We look for the pressure that brings the lattice parameter a of NbAl6W (P4/mmm) to 3.803 Å, with a tolerance of 0.007 Å, using PET-OMat-S calculations in UPET. The set of available settings is limited to 0, 4, 8, 12 and 16 GPa.

The first calculation is made at 0 GPa and gives 3.841 Å. Our value is too high. It is known that pressure usually shortens the lattice parameters, so the search continues with 8 GPa. This gives 3.766 Å. A straight line through the last two runs reaches the target at about 4.1 GPa. The nearest available setting is 4 GPa, which gives 3.801 Å. That is within the tolerance, so the search finishes after three runs.

The runs discussed so far are summarised below, in the order in which they were performed.

\begin{tabular}{lr}
\hline
pressure (GPa) & a (Å) \\
\hline
0 & 3.841 \\
8 & 3.766 \\
4 & 3.801 \\
\hline
\end{tabular}